A search among crystals that contain sulfur for a prescribed minimum direct gap

The target is a minimum direct gap of 0.851 eV ± 0.030 eV. Among 10 crystals that contain sulfur, candidates are calculated one by one using HSE06 (PySCF 2.15.1). Geometries were taken from a preceding PBEsol relaxation.

Prior values of mean atomic mass for every candidate are given in the table below.

```
candidate,mean atomic mass (u)
Cd4TeSe2S (Pmm2),95.9
Cd4SeS3 (P3m1),78.1
Zn2Pb2Te3S (Pm),120.0
AgAuS (Cmcm),112.3
Cd4TeSe2S (P-42m),95.9
Cd3HgSeS3 (Pm),89.1
KLaS2 (R-3m),60.5
Pb4TeSe2S (C2/m),143.3
LiInS2 (P3m1),46.5
Ag2BiAsS4 (C2/m),78.5
```

Earlier results for crystals that contain sulfur show that a higher mean atomic mass mostly accompanies a smaller minimum direct gap. This trend guides the choice of candidates.

The first calculation, for Cd4TeSe2S (P-42m), yields 1.158 eV. This is above the target, so the next candidate has a higher mean atomic mass: Zn2Pb2Te3S, with a mean atomic mass of 120.0 u. It gives 0.766 eV. A straight line through the last two results places the target at a mean atomic mass of about 114.8 u. The closest remaining candidate is AgAuS (112.3 u), which gives 0.831 eV. This is the crystal that was sought, and the search ends.